PET-MAD-S 1.6 calculations in UPET 0.3.1 are used to find the pressure that gives Cu3SeO2 (P-6m2) a lattice parameter c of 15.094 Å. A result within 0.010 Å counts as a match. No setting other than 0, 2.5, 5 and 7.5 GPa is open for a run.

At 2.5 GPa, the first result is 14.996 Å.

So far the result is too low. Since pressure usually shortens the lattice parameters, the search moves to 0 GPa. The value there is 15.097 Å. The result meets the target within the tolerance. No further runs are needed.